This section locates, by SevenNet-0+D3(BJ) calculations in SevenNet 0.13.0, the strain along [110] under uniaxial stress for which the mean nearest-neighbour distance of Sc2AlN3 (I4/mmm) equals 2.067 Å within 0.001 Å. Calculations are available only at 0, +1, +2 and +3 %.

A first run at +2 % returns 2.061 Å. With the value too low and only one point available, the direction is unclear. A second run at 0 % gives 2.074 Å. Drawing a straight line through the last two results gives about +1.1 % for the target. At +1 %, the nearest setting available, the result is 2.067 Å. With this, the search for 2.067 Å is complete after three runs.